Here we search for the share of Nb replaced by Ta that gives NbBi (I4_1md) a mean nearest-neighbour distance of 2.8724 Å, to within 0.0006 Å. The calculations are done with PBEsol, using SIESTA 5.4.2. It helps to know from the start that runs are possible only at 0, 25, 50, 75 and 100 % and at no setting in between.

As a starting point we choose 50 %, and the calculation gives 2.8638 Å. So far the value is too low. To learn which way to move, we need a second point, and we take it at 0 %. The result is 2.8727 Å. This is close enough to the target of 2.8724 Å, so the search ends after two runs.